This section looks for one among 16 lead-doped crystals with a substitution energy of 3.561 eV, within 0.300 eV. Candidates are calculated one at a time with r2SCAN in the unnamed plane-wave code.

The table below lists the distance to the site's neighbours of each candidate. These values come from earlier calculations.

| candidate | crystal structure | defect | mean distance to neighbours (Å) |
|---|---|---|---|
| InNi | P6/mmm | Pb-doped, cell of 36 atoms | 2.63 |
| Sc3InN | Pm-3m | Pb-doped, cell of 35 atoms | 3.17 |
| AgInTe2 | I-42d | Pb-doped, cell of 32 atoms | 3.01 |
| Ca2SnO4 | Pbam | Pb-doped, cell of 28 atoms | 2.20 |
| Zr5Ga3O | P6_3/mcm | Pb-doped, cell of 36 atoms | 2.83 |
| Al2Ru | Fddd | Pb-doped, cell of 48 atoms | 2.75 |
| Ti5Ga4 | P6_3/mcm | Pb-doped, cell of 36 atoms | 2.93 |
| SrSc2O4 | Cmcm | Pb-doped, cell of 42 atoms | 2.33 |
| HgS | zinc blende | Pb-doped, cell of 32 atoms | 2.81 |
| In7As6P | R3 | Pb-doped, cell of 28 atoms | 2.78 |
| CuAuSn2 | P-6m2 | Pb-doped, cell of 32 atoms | 2.94 |
| NbWMo | P3m1 | Pb-doped, cell of 27 atoms | 2.85 |
| Cu2Sb | P4/nmm | Pb-doped, cell of 24 atoms | 2.83 |
| ScAlGaInO6 | R3 | Pb-doped, cell of 40 atoms | 2.32 |
| CdP2 | Pna2_1 | Pb-doped, cell of 24 atoms | 2.59 |
| Al2GaCo3 | P4/mmm | Pb-doped, cell of 24 atoms | 2.58 |

Earlier work on lead-doped crystals gives a rule. A larger distance to the site's neighbours mostly means a lower substitution energy. The search follows this rule. The first calculation is for Pb-doped Zr5Ga3O. Its substitution energy is 2.391 eV. This is too low. So the next candidate should have a smaller distance to the site's neighbours. It is Pb-doped Al2Ru, with a distance to the site's neighbours of 2.75 Å. It gives 3.571 eV. That matches the target. No further crystal needs to be checked.